Calculations with LDA in VASP 6.6.1 were run for ZnCu2SnO4 (P-3m1) to find the pressure giving a density of 6.28 g/cm³, within 0.02 g/cm³. Runs were limited to 0, 2, 4 and 8 GPa, and the answer was sought among these settings only.

At 0 GPa, the first calculation gave 6.17 g/cm³. The result was too low, and it is known that pressure raises the density. The search therefore moved to 2 GPa, which gave 6.27 g/cm³. This met the requirement, and no further runs were made.